Finding the strain along [111] under uniaxial stress that gives CsCl (rock salt) the wanted volume per atom

At what strain along [111] under uniaxial stress does CsCl (rock salt) reach a volume per atom of 40.97 Å³, within 0.01 Å³? To find out, I run calculations with PBEsol in Quantum ESPRESSO 7.5. For reference, the settings that can be run are -1, -0.5, 0, +0.5 and +1 %. Values in between cannot be computed directly.

I start at 0 %, which gives 40.88 Å³.

The value so far is too low. Since stretching a crystal usually gives it more volume, the next run moves to +1 %, which gives 40.97 Å³.

The target of 40.97 Å³ is now met within the tolerance, so the search ends after two runs.